### Screening crystals that contain yttrium for a target mean nearest-neighbour distance

The question was which of 10 crystals that contain yttrium had a mean nearest-neighbour distance of 2.34 Å, within 0.02 Å. The mean nearest-neighbour distance was calculated for one candidate at a time with PET-OMat-S in UPET 0.3.1.

For all candidates, the mean atomic mass had already been established. It is listed below.

| candidate | mean atomic mass (u) |
|---|---|
| Y2Sc3AlN6 (P3m1) | 35 |
| YCoGe5 (P4/mmm) | 73 |
| YPt4B (P6/mmm) | 147 |
| YAl2N3 (Pmmm) | 31 |
| YScN2 (I4_1/amd) | 40 |
| YCuAs2 (P4/nmm) | 76 |
| CeYCo4Si4 (C2/m) | 58 |
| YScIn2N4 (P2/m) | 52 |
| Y2Ga9InN12 (P1) | 45 |
| YSc2In3N6 (Cm) | 51 |

For crystals that contain yttrium, a higher mean atomic mass had mostly coincided with a larger mean nearest-neighbour distance in earlier results, so candidates were selected with this in mind.

The first candidate was CeYCo4Si4, whose mean nearest-neighbour distance came out as 2.43 Å. This was too high, so a crystal with a lower mean atomic mass was tried next: Y2Ga9InN12, with a mean atomic mass of 45 u. It gave 1.99 Å. Based on a linear estimate from the last two results, the target corresponded to a mean atomic mass of about 55 u. Next came YScIn2N4, the nearest remaining candidate (52 u), which gave 2.33 Å. This crystal met the target within the tolerance, which concluded the search after three runs.